Adjustment of biaxial strain in the (0001) plane to a target density in HfSnO3 (R-3)

Calculations with optB88-vdW, carried out in CP2K, are used to find the biaxial strain in the (0001) plane at which HfSnO3 (R-3) has a density of 6.603 g/cm³, to within 0.010 g/cm³. At settings other than -4.5, -3, -1.5 and 0 %, no runs could be done.

The calculation at 0 % serves as a starting point and gives 6.535 g/cm³. The current result is too low, and stretching a crystal usually lowers its density. This fixes the side on which the next setting is chosen. At -3 % the calculation gives 6.646 g/cm³. A linear estimate from the last two results places the target near -1.8 %. The run is made at -1.5 %, the closest available setting, and yields 6.603 g/cm³. Since this value satisfies the tolerance, the search terminates after three runs.